# Selecting a crystal from crystals that contain molybdenum by its minimum direct gap

A minimum direct gap of 1.60 eV, within 0.03 eV, is the target. The 14 candidates are crystals that contain molybdenum, and each is calculated individually with GLLB-SC in GPAW. The structures were not relaxed at the level used here. They were relaxed beforehand with PBE+D3(BJ).

The candidates and their known mean atomic masses are listed below.

```
candidate    structure  mean atomic mass (u)
WMoSe2S2            Pm                    84
WMoTe4            C2/m                   132
WMoSe3S           P3m1                    91
Mo4TeSe6S           Pm                    85
WMoSe4            Pmma                    99
WMo2Se4S2           Cm                    84
Mo4Se3S5            Pm                    65
MoTeSe            Pmma                   101
WMoTe2S2          P3m1                   100
Mo2TeSe3          Pmm2                    93
W3MoTe3Se5          Pm                   119
WMoS4             Pmmn                    68
Mo4Te3Se2S3         Pm                    85
Mo2Se3S         P2_1/m                    77
```

The choice of candidates rests on earlier results for crystals that contain molybdenum. In these, the minimum direct gap is mostly smaller where the mean atomic mass is higher. The first candidate is Mo2TeSe3. Its minimum direct gap comes out as 1.22 eV. Being below the target, this calls for a candidate with a lower mean atomic mass. Mo4Se3S5, at 65 u, gives 1.58 eV. The target was 1.60 eV, and this result lies within the tolerance. This crystal is therefore the one that was sought.